Finding the biaxial strain in the (0001) plane that gives Ge2Sb2Te5 (P-3m1) a target strain normal to the plane

We look for the biaxial strain in the (0001) plane at which Ge2Sb2Te5 (P-3m1) has a strain normal to the plane of −3.1 %, within 0.3 %, using rev-vdW-DF2 calculations in VASP. Calculations are available only at the following settings: -3, -1.5, +1.5 and +3 %.

Starting at +1.5 %, the run gives −1.6 %.

The value so far is too high. Since a crystal that is stretched in a plane usually gets thinner across it, the next run moves to +3 %, which gives −3.1 %.

The search is complete, since the result now meets the target of −3.1 % within the tolerance. It used two runs.